# Searching among films with (10-10) faces for a chosen surface energy

Among 15 films with (10-10) faces, a crystal with a surface energy of 1.062 J/m² is sought, with a tolerance of 0.100 J/m². Each candidate is calculated in turn, using PBE in VASP.

The candidates are listed below together with their mean nearest-neighbour distance. Each value is taken from earlier calculations.

\begin{tabular}{lrrr}
\hline
candidate & crystal structure & film & mean nearest-neighbour distance (Å) \\
\hline
SiPb(10-10) & wurtzite & 7.7 Å & 2.70 \\
Mo2N(10-10) & P6\_3/mmc & 9.9 Å & 2.13 \\
SiO2(10-10) & R32 & 4.6 Å & 1.62 \\
ZnNiSn2(10-10) & P-3m1 & 14.7 Å & 2.58 \\
InP(10-10) & NiAs type & 6.7 Å & 2.74 \\
TiPdGe(10-10) & P-62m & 3.8 Å & 2.57 \\
MgAl(10-10) & R-3m & 3.5 Å & 2.86 \\
LiZnSb(10-10) & P6\_3mc & 3.9 Å & 2.60 \\
MgCd2O3(10-10) & P-3m1 & 11.2 Å & 2.16 \\
Sc2InN3(10-10) & P-3m1 & 5.6 Å & 2.05 \\
ZrTi2N3(10-10) & P-3m1 & 8.0 Å & 2.03 \\
TiS(10-10) & NiAs type & 8.5 Å & 2.40 \\
CdPbSeS(10-10) & P6\_3mc & 10.7 Å & 2.68 \\
Mg4PBr5(10-10) & P-62m & 20.4 Å & 2.56 \\
NiS(10-10) & NiAs type & 6.0 Å & 2.31 \\
\hline
\end{tabular}

Among films with (10-10) faces, a larger mean nearest-neighbour distance mostly goes with a lower surface energy, as earlier results show. The search uses this to choose the next candidate.

The first candidate, MgAl(10-10), gives 0.822 J/m².

Being below the target, this calls for a candidate with a smaller mean nearest-neighbour distance. SiPb(10-10), at 2.70 Å, gives 0.493 J/m².

The result for SiPb(10-10) runs against the expected trend. Thus the mean nearest-neighbour distance is not the only factor. Since the result is too low, TiS(10-10) is chosen next for its smaller mean nearest-neighbour distance of 2.40 Å. It yields 1.075 J/m².

The target was 1.062 J/m², and this result lies within the tolerance. This crystal is therefore the one that was sought.